Using VASP with PBEsol, several runs were made to find the shear strain between [100] and [001] at which Al3CoNiCu (Amm2) has a mean nearest-neighbour distance of 2.4519 Å, allowing a difference of 0.0020 Å. No settings other than 0, +1.5, +3 and +4.5 % can be used in the calculations.

Starting at 0 %, the calculated value is 2.4659 Å.

Since the first result was too high and it came from the setting at the very end of the range, the search had to move in the only direction left. This led to +3 %, which gave 2.4397 Å.

The last two results suggest, using a straight line, that the target lies at about +1.6 %. The run at +1.5 %, the nearest available setting, gives 2.4529 Å.

The result is within the tolerance, so the search is complete after three runs.

To make the steps easier to follow, every run described above is listed in the table below in the order it was made.

\begin{tabular}{lr}
\hline
strain (\%) & mean nearest-neighbour distance (Å) \\
\hline
0 & 2.4659 \\
3 & 2.4397 \\
1.5 & 2.4529 \\
\hline
\end{tabular}